The target was a band gap of 0.842 eV, with a tolerance of 0.200 eV, and the candidates were 15 crystals that contain scandium. Each run used r2SCAN in GPAW and covered a single candidate. Each candidate's volume per atom had been calculated earlier. The values were as follows.

| candidate | volume per atom (Å³) |
|---|---|
| LiScSe2 (I4_1/amd) | 20.56 |
| ScGa2InO6 (R3) | 10.88 |
| Sc2AsPO8 (I-4m2) | 11.10 |
| Sc2InPd (F-43m) | 19.31 |
| ScAlAu2 (Heusler) | 17.64 |
| RbCaScN2 (P-4m2) | 23.70 |
| Sr2ScBiO6 (R-3) | 13.83 |
| ScSb (rock salt) | 25.45 |
| ScTlSe2 (R-3m) | 26.09 |
| ScZn (CsCl type) | 18.52 |
| ScCuSn (half-Heusler) | 19.87 |
| Li2YScS4 (C2/m) | 19.25 |
| ScInO3 (R-3) | 12.21 |
| ScGeBiTe4 (I-4m2) | 31.62 |
| Sc2CuAu (P4/mmm) | 18.34 |

The choice was guided by earlier results for crystals that contain scandium: among them, a larger volume per atom mostly came with a smaller band gap.

The search started with Sr2ScBiO6. Its band gap was 2.863 eV.

Being too high, the result led to the choice of LiScSe2, a crystal with a larger volume per atom of 20.56 Å³, which yielded 1.287 eV.

A straight line through the last two results put the target at a volume per atom of about 22.46 Å³. Of the remaining candidates, RbCaScN2 came nearest, at 23.70 Å³, and gave 1.450 eV.

The result for RbCaScN2 moved away from the target, against the rule of thumb, so volume per atom was not all that counted. The search went on. Since the last result was too high, a candidate with a larger volume per atom was taken. For ScTlSe2 (26.09 Å³), 0.881 eV was obtained.

This crystal met the target within the tolerance, and the search ended after four runs.